Searching crystals of two elements for a chosen longitudinal speed of sound

Among 8 crystals of two elements, we look for one with a longitudinal speed of sound of 4.69 km/s, within 0.09 km/s. The longitudinal speed of sound is calculated with PET-MAD-S 1.6 using UPET, for one candidate after another.

Earlier calculations already give the mean nearest-neighbour distance of each candidate, as listed in the table below.

| candidate | structure | mean nearest-neighbour distance (Å) |
|---|---|---|
| YN | NiAs type | 2.47 |
| SiGe | P3m1 | 2.39 |
| Nb4Al3 | P6/mmm | 2.63 |
| W6Mo | C2/m | 2.74 |
| TaNb2 | cubic Laves | 2.85 |
| Ta4Cu3 | P6/mmm | 2.57 |
| TaN | rock salt | 2.20 |
| RuS2 | Pa-3 | 2.25 |

Among crystals of two elements, earlier results show a general pattern: where the mean nearest-neighbour distance is larger, the longitudinal speed of sound is mostly lower. This helps guide the search. We begin with Nb4Al3. Its longitudinal speed of sound comes out as 6.72 km/s. This is too high, so a crystal with a larger mean nearest-neighbour distance comes next: TaNb2, with 2.85 Å. It gives 4.44 km/s. Below the target: a smaller mean nearest-neighbour distance is needed, and W6Mo, at 2.74 Å, gives 4.67 km/s. This matches the target within the tolerance, so this crystal is the one we were looking for.